At what share of Ga replaced by Tl does the mean nearest-neighbour distance of Ga5In3C6 (Pm) reach 2.1673 Å, within 0.0100 Å? Calculations with PBEsol in VASP are used to answer this. Results can be obtained at 0, 20, 60, 80 and 100 % and at no other setting.

The initial run is made at 20 % and gives 2.0455 Å. The result lies below the target. To learn which way to go, a second calculation is made at 0 %, giving 2.0364 Å. The change moved away from the target, and 80 %, in the opposite direction, is tried next, giving 2.1913 Å. A linear estimate from the last two results places the target near 68 %. The closest setting that can be used is 60 %, which yields 2.1368 Å. No available setting meets the target. Settings 60 % and 80 % are adjacent and bracket 2.1673 Å, yet both miss it by more than the tolerance. The nearer result, 2.1913 Å, comes from 80 %, and a straight line between the two results crosses the target at roughly 71 %.